Screening films that contain silicon for a given work function

The question is which of 10 films that contain silicon has a work function of 3.951 eV, within 0.050 eV. The work function was calculated for one candidate at a time, with PBEsol in the unnamed code.

Earlier calculations provide the mean nearest-neighbour distance for every candidate, as shown in the following table.

| candidate | crystal structure | film | mean nearest-neighbour distance (Å) |
|---|---|---|---|
| BaSi2(001) | P4_332 | 15.0 Å | 2.692 |
| Zr3Si(110) | P4_2/n | 7.7 Å | 2.735 |
| TaSi2(001) | I4/mmm | 4.1 Å | 2.507 |
| SiC(11-20) | R3m | 4.6 Å | 1.714 |
| TiSi(100) | Cmmm | 9.0 Å | 2.616 |
| W2MoSi4Ge2(100) | Fmm2 | 9.2 Å | 2.541 |
| CdSiBi2(110) | I-42d | 9.2 Å | 2.709 |
| Zr2SiC(010) | Pmc2_1 | 10.1 Å | 2.329 |
| TiReSi(10-10) | P-62m | 13.7 Å | 2.480 |
| VReSi2Ge2(100) | – | 8 Å, Ge at the surface | 2.557 |

For films that contain silicon, previous results indicate that the mean nearest-neighbour distance and the work function tend to move in opposite directions: where the mean nearest-neighbour distance is larger, the work function is mostly smaller. This informs the order of candidates.

The calculation for Zr3Si(110), the first candidate, gives 3.454 eV. Too low, so TiReSi(10-10) was next, as its mean nearest-neighbour distance of 2.480 Å is smaller. The result was 4.583 eV. A linear estimate from the last two points places the target near a mean nearest-neighbour distance of 2.623 Å. The closest remaining candidate is TiSi(100), at 2.616 Å, which yielded 3.930 eV. This crystal is accordingly the one that was being looked for, and no further candidates need to be examined.